We look for the shear strain between [100] and [001] that brings the mean nearest-neighbour distance of Fe2CoRh (P4/mmm) to 2.4473 Å, to within 0.0010 Å, with PBEsol calculations run in VASP. You can run the calculation at 0, +1.12, +2.25 and +3.38 %, but at no other setting.

We start at 0 % and obtain 2.4668 Å. Since the first run, at an extreme setting, came out too high, the search can only move in one direction. +1.12 % is next and yields 2.4572 Å. A straight line through the last two results points to roughly +2.3 %. We take +2.25 %, the nearest setting available, and get 2.4474 Å. The result is close enough to 2.4473 Å, and the search ends here.